One of 11 crystals that contain aluminium is wanted whose bulk modulus is 209 GPa within 6 GPa. The bulk modulus comes from r2SCAN runs in VASP 6.6.1, one crystal per run.

Earlier calculations give the following formation energies for the candidates.

| candidate | structure | formation energy (eV/atom) |
|---|---|---|
| Al3GaSb3As | Pm | −0.2989 |
| Sc2AlInN4 | P2/m | −1.3409 |
| TiAlPt2 | P4/mmm | −1.0352 |
| AlIn2AsP2 | I-4m2 | −0.4741 |
| Sc3AlN4 | C2/m | −1.9320 |
| Al4SeC2S | I-4 | −0.6754 |
| VAlFe2 | Heusler | −0.2833 |
| AlIn3Sb3N | P3m1 | 0.0538 |
| AlCd2AgS4 | I-42m | −0.8604 |
| AlIn4As5 | I-4m2 | −0.4290 |
| AlP | zinc blende | −0.7483 |

Earlier results for crystals that contain aluminium show that those with a higher formation energy mostly have a lower bulk modulus. This guides the choice of candidates.

The first candidate is Al3GaSb3As, with a bulk modulus of 59 GPa. The result is below the target. We move to a lower formation energy and take Sc2AlInN4 (−1.3409 eV/atom), which gives 216 GPa. The result is above the target. We move to a higher formation energy and take TiAlPt2 (−1.0352 eV/atom), which gives 208 GPa. The crystal fits the target 209 GPa. The search is finished.